Calculations with PBE in GPAW 26.7.0 determine the pressure that brings the volume per atom of OsO2 (rutile) to 10.59 Å³ within 0.01 Å³. Runs are possible only at 0, 2.5, 5 and 7.5 GPa.

First run at 0 GPa gives 10.79 Å³.

As pressure lowers the volume per atom, a value that is too high points to 2.5 GPa. That run gives 10.69 Å³.

The last two runs, joined by a straight line, put the target near 5.0 GPa. At 5 GPa, the closest setting available: 10.60 Å³.

That matches 10.59 Å³ within tolerance, and the search stops here, after three runs.